**The biaxial strain in the (010) plane at which Mn6CuPt5 (Pmmm) reaches a target density**

The question here is which biaxial strain in the (010) plane gives Mn6CuPt5 (Pmmm) a density of 12.801 g/cm³, within 0.009 g/cm³. We calculate the density with PBE, using Quantum ESPRESSO. Our runs are limited to the settings -2.4, -1.6, -0.8 and 0 %.

We start at -2.4 % and obtain 12.983 g/cm³. The current value is too high, and stretching a crystal usually lowers its density. The next setting is therefore -0.8 %. It returns 12.857 g/cm³. We fit a straight line to the last two runs and find the target at roughly -0.09 %. Running at 0 %, the nearest available setting, gives 12.807 g/cm³. This meets the target of 12.801 g/cm³ within the tolerance, and the search finishes after three runs.

The following table summarises each run of this search in the order it takes place.

\begin{tabular}{lr}
\hline
strain (\%) & density (g/cm³) \\
\hline
-2.4 & 12.983 \\
-0.8 & 12.857 \\
0 & 12.807 \\
\hline
\end{tabular}